Here the task is to find, among 12 crystals of space group Fmm2 that contain arsenic, a crystal whose formation energy is −0.23 eV/atom, with a tolerance of 0.02 eV/atom. Each candidate is calculated separately with PBEsol, running VASP.

The following table gives the mean atomic mass of the candidates, which is known beforehand.

| candidate | mean atomic mass (u) |
|---|---|
| AlIn3As2P2 | 72.9 |
| Ga3InSb2As2 | 89.7 |
| Ga6Cu2AsP3Te4 | 76.5 |
| Al2In2SbAs3 | 78.8 |
| Al6Ag2AsP3Te4 | 66.0 |
| Al2Ga2BiAs3 | 78.4 |
| In8Sb7As | 115.4 |
| Al3InAs2P2 | 50.9 |
| Cu5PdAs2P2 | 63.6 |
| Al2Ga2Bi3As | 111.9 |
| AlGaAsP | 50.7 |
| Al2Ga2SbAs3 | 67.5 |

I rely on a pattern seen earlier for crystals of space group Fmm2 that contain arsenic: those with a higher mean atomic mass mostly show a higher formation energy.

The first candidate is Al6Ag2AsP3Te4. It gives −0.37 eV/atom. That is too low, so I turn to a crystal with a higher mean atomic mass: Ga3InSb2As2, at 89.7 u. It gives −0.16 eV/atom. Drawing a straight line through the two latest points, I expect the target at a mean atomic mass of about 81.8 u. I take Al2In2SbAs3, at 78.8 u, the nearest one left, and obtain −0.24 eV/atom. That is within the tolerance, so this is the crystal I was looking for.